Among 10 crystals of two elements, we seek one whose Young's modulus equals 132.47 GPa within 4.00 GPa. The Young's modulus is computed with PET-OMAD-S in UPET, for a single candidate per run. The following table gives, for each candidate, the mean nearest-neighbour distance as found in earlier calculations.

| candidate | structure | mean nearest-neighbour distance (Å) |
|---|---|---|
| Au2Bi | cubic Laves | 2.9669 |
| NiSi2 | fluorite | 2.3359 |
| Ba2Si | Pnma | 3.2870 |
| LiIn3 | Cu3Au type | 3.1629 |
| InP | wurtzite | 2.5442 |
| SrBi3 | Cu3Au type | 3.5229 |
| K3As | P6_3/mmc | 3.3376 |
| Cu3Se2 | P4mm | 2.4255 |
| LiF | rock salt | 2.0013 |
| NbAs | WC type | 2.6118 |

For crystals of two elements, earlier results indicate that the Young's modulus is mostly lower when the mean nearest-neighbour distance is larger. The next candidate is chosen with this in mind.

1. We begin with Cu3Se2. Result: 63.25 GPa.
2. That is too low, so a crystal with a smaller mean nearest-neighbour distance is next: LiF, with a mean nearest-neighbour distance of 2.0013 Å. It gives 138.36 GPa.
3. The value exceeds the target. A candidate with a larger mean nearest-neighbour distance is NiSi2 (2.3359 Å), and its result is 133.42 GPa.

This is within tolerance: NiSi2, with 133.42 GPa (target 132.47 GPa, three runs in total).